Using CP2K 2026.2 with PBE, we look for the share of Sn replaced by Pb at which the lattice parameter a of SnTe (rock salt) comes to 6.46 Å, to within 0.01 Å. Sampling is restricted to 0, 25, 50, 75 and 100 %, with nothing in between.

First run: 50 %, giving 6.51 Å.

That is too high, and one run does not show which way to go, so a second run follows at 0 %. It gives 6.41 Å.

Drawing a straight line through the last two points puts the target near 25 %, so 25 % comes next and gives 6.46 Å.

This falls within the tolerance, so the search for 6.46 Å ends with three runs.